Of 11 antimony-doped crystals, which reaches a substitution energy of 1.99 eV, within 0.10 eV? Calculations with PET-OMat-S in UPET answer this, one candidate at a time. Values of the distance to the site's neighbours, taken from earlier calculations, are listed for all candidates.

\begin{tabular}{lrrr}
\hline
candidate & crystal structure & defect & mean distance to neighbours (Å) \\
\hline
HfNiSn & half-Heusler & Sb-doped, cell of 24 atoms & 2.631 \\
HfGe5N8 & I-4 & Sb-doped, cell of 28 atoms & 2.079 \\
GaTe & – & Sb-doped, sheet, cell of 36 atoms & 2.648 \\
Si2Ge & P3m1 & Sb-doped, cell of 36 atoms & 2.593 \\
ZnSiP2 & I-42d & Sb-doped, cell of 40 atoms & 2.706 \\
MgTe & wurtzite & Sb-doped, cell of 36 atoms & 2.736 \\
LaCuSO & P4/nmm & Sb-doped, cell of 32 atoms & 2.581 \\
Pt2Ge & P-62m & Sb-doped, cell of 27 atoms & 2.720 \\
SiO2 & P4\_32\_12 & Sb-doped, cell of 24 atoms & 1.993 \\
Nb & bcc & Sb-doped, cell of 54 atoms & 2.942 \\
Sc2BiP & P6\_3/mmc & Sb-doped, cell of 32 atoms & 3.022 \\
\hline
\end{tabular}

Earlier results for antimony-doped crystals show that a larger distance to the site's neighbours mostly goes with a lower substitution energy. This guides the choice of candidates.

Sb-doped Nb is calculated first and gives -0.82 eV.

The result lies below the target, so Sb-doped Si2Ge is tried next, as its distance to the site's neighbours is smaller (2.593 Å). It gives 0.90 eV.

The value lies below the target, so Sb-doped LaCuSO is chosen for its smaller distance to the site's neighbours, 2.581 Å. It yields 2.07 eV.

That is close enough to the target, and this crystal is the one looked for.